Identification of a crystal with a specified density among crystals of space group I4_1/amd that contain phosphorus

The aim is to identify, among 9 crystals of space group I4_1/amd that contain phosphorus, one with a density of 2.394 g/cm³ within 0.100 g/cm³. The candidates are calculated one after the other with PBE in VASP.

The table below lists the known mean atomic mass of each candidate.

| candidate | mean atomic mass (u) |
|---|---|
| Be2P | 16.33 |
| NbP | 61.94 |
| Y2P | 69.60 |
| Si2P | 29.05 |
| InP2 | 58.92 |
| LiIrP4 | 53.84 |
| B2P | 17.53 |
| BP2 | 24.25 |
| In2P | 86.87 |

The selection makes use of the observation, from earlier results for crystals of space group I4_1/amd that contain phosphorus, that a higher mean atomic mass is mostly accompanied by a higher density.

For the first candidate, BP2, the calculation gives 3.331 g/cm³. A crystal with a lower mean atomic mass is needed because the last value is too high. The choice falls on Be2P (mean atomic mass 16.33 u), which gives 2.430 g/cm³. The result lies within the tolerance of the target, so this is the crystal that was looked for, and the search is concluded after two runs.